The target is a band gap of 0.91 eV for MoTe2 (P6_3/mmc), within 0.01 eV, and the variable to adjust is the biaxial strain in the (11-20) plane. Each run was a calculation with r2SCAN+rVV10 in VASP 6.6.1. In practice, runs were possible at the following settings and no others: -0.75, 0, +0.75 and +1.5 %.

I started at 0 %, which gives 0.86 eV. The value is below the target, but with only one result the direction is unclear, so I tried +1.5 % next, which gives 0.91 eV. This is close enough to 0.91 eV to meet the tolerance, and so the search ended.